# Finding a crystal with a set density among crystals of space group Pmm2

Target: a density of 3.45 g/cm³, within 0.10 g/cm³. Candidates: 10 crystals of space group Pmm2. Each is calculated in turn with LDA in GPAW. The table lists the known mean atomic mass of each candidate.

```
candidate   mean atomic mass (u)
Al3InP3N                    37.8
AlGaIn2As4                  78.3
PbSnS2                      97.5
AlInSbP                     73.6
Ni3Cu3Sn2                   75.5
Al4Sb2AsP                   57.2
CdSnTeSe                   109.4
GeSiC2                      31.2
BaZr2PbO6                   62.3
Ge7Sn                       78.4
```

The choice of candidates relies on earlier results for crystals of space group Pmm2. There, the density mostly rises with the mean atomic mass. Those with a higher mean atomic mass mostly have a higher density.

Ni3Cu3Sn2 is calculated first. It gives 9.98 g/cm³. Since the value is too high, Al3InP3N follows. Its mean atomic mass of 37.8 u is lower. The calculation gives 3.51 g/cm³. Its value meets the target of 3.45 g/cm³ within the tolerance. The search stops with this crystal.